# Finding the biaxial strain in the (0001) plane that gives TaMoSeS3 (P3m1) a chosen volume per atom

The question is which biaxial strain in the (0001) plane brings the volume per atom of TaMoSeS3 (P3m1) to 19.750 Å³, within 0.040 Å³. Calculations with rev-vdW-DF2 in VASP answer it. The set of possible settings is limited to -0.8, 0, +0.8 and +1.6 %.

Starting at +0.8 % yields 19.477 Å³.

So far the result is too low. Since stretching a crystal usually gives it more volume, the next setting is +1.6 %. It gave 19.732 Å³. The value falls inside the tolerance. The search took two runs in all.